Among 11 crystals of space group P-3m1, we search for a volume per atom of 22.7 Å³, with a tolerance of 0.6 Å³. The volume per atom is calculated for one candidate after another, with r2SCAN in the unnamed plane-wave code. We already know the mean atomic mass for all candidates. The table shows these values.

```
candidate   mean atomic mass (u)
Cr6GeSn                    62.91
Ta2NbP3                    91.29
AlCo2Ge2                   58.02
BaSr2Fe3O9                 41.61
Li2MnN2                    19.37
VMoN2                      43.73
SrMgCu2P2                  50.16
MgZnO2                     30.42
InAu                      155.89
LiAgB2C2                   26.74
Al3Rh2                     57.35
```

For crystals of space group P-3m1, earlier results show that the mean atomic mass and the volume per atom mostly rise together. So a higher mean atomic mass points to a larger volume per atom. I chose candidates with this in mind.

The search begins with MgZnO2. Its volume per atom is 9.5 Å³.

That value is too low. We move to a higher mean atomic mass and take InAu, whose mean atomic mass is 155.89 u. The result is 23.6 Å³.

The value is too high, so the next crystal needs a lower mean atomic mass. We try Cr6GeSn (62.91 u) and get 13.0 Å³.

This is too low. So we pick a crystal with a higher mean atomic mass: Ta2NbP3, with 91.29 u. It gives 16.1 Å³.

After four runs, the search did not find the wanted crystal. Its mean atomic mass should lie between 91.29 u and 155.89 u, given the search rule and the results so far. We have no untried candidate with a mean atomic mass in that range. Of the crystals we tried, InAu came closest, with 23.6 Å³.